Finding the number of layers that gives Ge2SeS (P2_1/m) a target minimum direct gap

For Ge2SeS (P2_1/m), we look for the number of layers that gives a minimum direct gap of 1.414 eV within 0.001 eV, using r2SCAN calculations in GPAW 26.7.0. A relaxation with rev-vdW-DF2 precedes these calculations and fixes the structures. Runs are possible only at 1, 2, 3 and 4 layers, and the search therefore stays within this set.

At 1 layer, the first calculation yields 1.596 eV.
The value from the first run is too high. That run used an extreme setting, so the search moves to the one side left open and tries 3 layers. The result is 1.414 eV.
The value falls within the tolerance. We stop the search.